**Matching a wanted band gap among crystals that contain arsenic**

Using RPBE in GPAW, I searched 11 crystals that contain arsenic for a band gap of 1.6 eV, within 0.1 eV, one calculation at a time. The atomic positions and cells had been relaxed with r2SCAN before I ran these calculations.

The table gives the mean atomic mass of each candidate, which I knew beforehand:

```
candidate,mean atomic mass (u)
In3SbAsP (Cm),95.35
Al6As5P (Pm),47.29
BeSnAs2 (I-42d),69.39
Al3Sb2As (Imm2),66.56
AlIn3As2P2 (P1),72.90
Na6AsPO8 (P23),23.24
AlInBiAs (R3m),106.43
Al3InAs2P2 (P1),50.94
Al6Sb3As2P (Pm),59.00
Al2AsP (Cm),39.96
TaNbAsP (Pc),94.94
```

Among crystals that contain arsenic, earlier results suggest that a higher mean atomic mass mostly goes with a smaller band gap. That gave me a way to choose.

1. I started with AlInBiAs, which gives 0.0 eV.
2. Falling short of the target, I turned to a crystal with a lower mean atomic mass, BeSnAs2 at 69.39 u. It gives 0.8 eV.
3. A linear estimate points to a mean atomic mass of roughly 32.35 u. Among the remaining crystals, Al2AsP is closest at 39.96 u, and its result is 1.5 eV.

So Al2AsP it is, with 1.5 eV. That took three runs.